**Finding the strain along [100] under uniaxial stress that gives SiO2 (rutile) the wanted minimum direct gap**

The question here is at which strain along [100] under uniaxial stress the minimum direct gap of SiO2 (rutile) reaches 5.157 eV, within 0.020 eV. I answer it with calculations using PBE in PySCF 2.15.1. Structural relaxation was done beforehand with PBEsol. For reference, the settings that can be run are -3, -1.5, 0, +1.5 and +3 %. Values in between cannot be computed directly.

The run at 0 % comes out at 5.215 eV. The result lies above the target, and the direction is not yet known. A run at +3 % gives 5.110 eV. The straight line through the two latest points crosses the target at roughly +1.7 %. At +1.5 %, the nearest setting, the value is 5.152 eV. This meets the target of 5.157 eV within the tolerance, which ends the search.